The question for BaSrRu2O6 (Imm2) is at which biaxial strain in the (010) plane its mean nearest-neighbour distance reaches 2.127 Å, within 0.001 Å. We answer it with PBE calculations in VASP. The settings available for runs are -1, -0.5, 0, +0.5 and +1 %, and only those.

First up is -1 %, giving 2.121 Å. So far the result is too low. We know that stretching a crystal usually moves its atoms apart, so that points to 0 % as the next setting. It gives 2.132 Å. The straight line through the two most recent runs hits the target around -0.45 %. At -0.5 %, the nearest available setting, we get 2.127 Å. Close enough to the target of 2.127 Å, so we are done after three runs.